At which biaxial strain in the (0001) plane does Li3N (P6/mmm) attain a mean nearest-neighbour distance of 2.039 Å, within 0.001 Å? AM05 calculations in SIESTA address this. Within this study, simulations are restricted to -0.5, 0, +0.5 and +1 %.

Initially, at 0 %, the value is 2.036 Å. The value so far is too low. Since stretching a crystal usually moves its atoms apart, the next run uses +0.5 % and gives 2.041 Å. Since neither 0 % nor +0.5 % gives a result within the tolerance, no setting is found, even though these neighbours bracket the target of 2.039 Å. The closest is +0.5 %, at 2.041 Å. By linear interpolation, the target corresponds to about +0.30 %.